The task is to find which of 11 crystals of three elements reaches a maximum zone-centre phonon frequency without LO shift of 354.3 cm⁻¹ ±30.0 cm⁻¹. Candidates are run one by one with PBEsol in the unnamed code. Earlier calculations give the volume per atom of each candidate:

| candidate | volume per atom (Å³) |
|---|---|
| CrAg2O4 (Cmcm) | 13.44 |
| In2Ni6C (Fm-3m) | 11.67 |
| KMgP (P4/nmm) | 24.49 |
| ZrHfC2 (R-3m) | 12.47 |
| Ba3SrTe4 (Pm-3m) | 40.51 |
| CsCr2P2 (I4/mmm) | 22.26 |
| PtRhIr2 (I4/mmm) | 14.14 |
| Zn2PI (P-6m2) | 20.42 |
| Al5GaAs6 (Pmm2) | 22.82 |
| HfTiC2 (P4/nmm) | 11.14 |
| Sn2CO6 (C2) | 11.94 |

Going by past results for crystals of three elements, those with a larger volume per atom mostly show a lower maximum zone-centre phonon frequency without LO shift, and the candidate is chosen accordingly.

Ba3SrTe4 goes first and gives a maximum zone-centre phonon frequency without LO shift of 111.2 cm⁻¹. Fell short. Next, KMgP, whose volume per atom is smaller at 24.49 Å³, gives 340.7 cm⁻¹. So this one matches 354.3 cm⁻¹, and the search ends here.